Finding a crystal with a target density among crystals of the WC type that contain carbon

Here the search is over 11 crystals of the WC type that contain carbon for a density of 12.20 g/cm³, allowing 0.30 g/cm³. The calculations are done one at a time with PBEsol in VASP. Here is the mean atomic mass of every candidate, which is already available.

\begin{tabular}{lr}
\hline
candidate & mean atomic mass (u) \\
\hline
HfC & 95 \\
CrC & 32 \\
SiC & 20 \\
NbC & 52 \\
SnC & 65 \\
WC & 98 \\
LiC & 9 \\
VC & 31 \\
GeC & 42 \\
TiC & 30 \\
MoC & 54 \\
\hline
\end{tabular}

For crystals of the WC type that contain carbon, earlier results show that those with a higher mean atomic mass mostly have a higher density. That helps decide which candidate to try next.

I started with TiC, whose density comes out as 4.73 g/cm³. That falls short, so the next candidate is HfC, with a higher mean atomic mass of 95 u. Its result is 12.37 g/cm³. With this result the crystal counts as a match for 12.20 g/cm³, and no further candidates need to be checked.